Calculations with PET-OMAD-S, run in UPET, are used to locate the biaxial strain in the (0001) plane at which the volume per atom of MgZn3Se4 (P3m1) comes to 23.270 Å³, with a tolerance of 0.070 Å³. Calculations are available at 0, +1.5, +3 and +4.5 % and at no other settings.

A first calculation is made at +4.5 % and returns 24.661 Å³. With the current result too high, the next step follows from the fact that stretching a crystal usually gives it more volume. That step is +1.5 %, and its value is 23.737 Å³. Drawing a straight line through the two latest points, one expects the target at roughly 0.0 %. At 0 %, the nearest setting available, the calculation gives 23.269 Å³. The target of 23.270 Å³ is thereby met within the tolerance, after three runs in all.